A worked example: screening crystals of space group P3m1 by minimum direct gap

We have 9 crystals of space group P3m1, and we want to find one with a minimum direct gap of 1.673 eV, within 0.050 eV. The minimum direct gap is calculated with LDA in CP2K 2026.2, one candidate at a time. For each candidate, the mean atomic mass is already available. The table below lists it.

| candidate | mean atomic mass (u) |
|---|---|
| ScGa5N6 | 39.8 |
| Mo2Se3S | 76.8 |
| Mg6Te5Se | 71.9 |
| Ga2BAs3 | 62.5 |
| AlB3P2N2 | 18.7 |
| Zn3Cd3SeS5 | 64.4 |
| ZrPCl | 52.5 |
| ZnCdSe2 | 83.9 |
| Ca2AsCl | 47.6 |

Earlier results for crystals of space group P3m1 show that those with a higher mean atomic mass mostly have a smaller minimum direct gap. We can use this to guide our choice among the candidates.

1. Our first choice is ScGa5N6, and the calculation gives 2.123 eV.
2. To bring the value down, a crystal with a higher mean atomic mass is needed. Ca2AsCl, with a mean atomic mass of 47.6 u, gives 1.641 eV.

This lies close enough to 1.673 eV, so the search ends with this crystal after two runs.